Calculations with PBE, run in Quantum ESPRESSO 7.5, can tell us at which thickness of a film with (100) faces the surface energy of VReSi4 (C2/m) comes to 2.246 J/m², within a tolerance of 0.005 J/m². It helps to keep in mind that the calculations cover just 3.9, 7.7, 11.6 and 15.4 Å, and nothing beyond these settings.

The search opens at 7.7 Å, with a result of 2.297 J/m².

Since the result lies above the target and one run says nothing about the trend, a second run follows at 3.9 Å. The result is 2.247 J/m². The search ends at 3.9 Å, where the result of 2.247 J/m² meets the target, after two runs.